Calculations with vdW-DF-cx in VASP 6.6.1 were run on one candidate at a time to find which of 10 elemental crystals had a shear modulus of 56 GPa, within 6 GPa. For each candidate, volume per atom was available from earlier calculations and is shown here.

| candidate | volume per atom (Å³) |
|---|---|
| Al (fcc) | 16.3 |
| Sn (diamond) | 35.3 |
| Ge (diamond) | 23.6 |
| Ni (fcc) | 10.5 |
| Ta (bcc) | 17.8 |
| Se (P3_121) | 24.2 |
| Co (fcc) | 10.4 |
| Rh (fcc) | 13.6 |
| Ir (fcc) | 14.2 |
| Pt (fcc) | 15.2 |

Earlier results for elemental crystals showed that those with a larger volume per atom mostly had a lower shear modulus. This guided the choice of candidates.

1. For the first candidate, Ta, the calculated shear modulus was 72 GPa.
2. The result was above the target, so the next candidate had a larger volume per atom. This was Se (24.2 Å³), which gave 20 GPa.
3. The value was too low. The search moved to a smaller volume per atom with Ge (23.6 Å³), which gave 43 GPa.

Outcome of the search: no match. Following the results and the rule used to choose candidates, the volume per atom of the wanted crystal was expected to lie between 17.8 Å³ and 23.6 Å³. No untried candidate was in that window. The closest value, 43 GPa, came from Ge.